The aim is to find the pressure that brings the change in volume per atom of MnGeO3 (R3c) to -4.0 %, within 0.2 %. We answer this with PET-OMat-S in UPET. The available settings are limited to 2.5, 5, 7.5 and 10 GPa.

At 10 GPa, the first calculation yields -5.2 %. The result at the extreme setting lies below the target, which leaves settings on a single side. Of these, 7.5 GPa is the next to run, and it returns -4.1 %. This value is within the tolerance, which ends the search.